**Biaxial strain in the (001) plane required for a target minimum direct gap in AlGaO3 (Cm)**

Search over biaxial strain in the (001) plane for AlGaO3 (Cm). Goal: minimum direct gap 3.284 eV ± 0.020 eV. Each run uses PBEsol+D3(BJ) in SIESTA. Structures: relaxed with PBEsol prior to these calculations. The available settings are limited to -0.75, 0, +0.75 and +1.5 %.

The search begins at 0 %, with a result of 3.189 eV. Since the value is too low and a single run gives no direction, the next run is at -0.75 %. Result: 3.288 eV. This is within tolerance. The search ends.